The question is which biaxial strain in its plane gives GeSb2Te3Se (single layer) a film height of 10.646 Å, to within 0.030 Å, and it is answered by PBEsol calculations in GPAW. Here the available settings are -2.4, -1.2, 0, +1.2 and +2.4 %, and results exist for no others.

The search opens with a run at +1.2 %, which gives 10.506 Å.

That lies below the target. To learn which way to move, we add a run at +2.4 %, which gives 10.370 Å.

Taking the last two runs as points on a straight line puts the target at roughly 0.0 %. Running at 0 %, as near to that as the settings allow, gives 10.629 Å.

That is close enough to the target, and the search is complete after three runs.